Runs with PBEsol in the unnamed plane-wave code determine at which share of As replaced by P the volume per atom of Ga2In2Sb3As (Cm) comes to 29.130 Å³, within 0.040 Å³. Only the settings 0, 33.3, 66.7 and 100 % are accessible to the calculations.

We start at 0 % and obtain 29.933 Å³. With the value of the first run too high at the extreme setting, the search can proceed in one direction only. It continues with 66.7 %, giving 29.408 Å³. The change went the right way but fell short, so the next run is at 100 %, giving 29.148 Å³. With the target of 29.130 Å³ met within tolerance, no further run is needed. The search took three runs.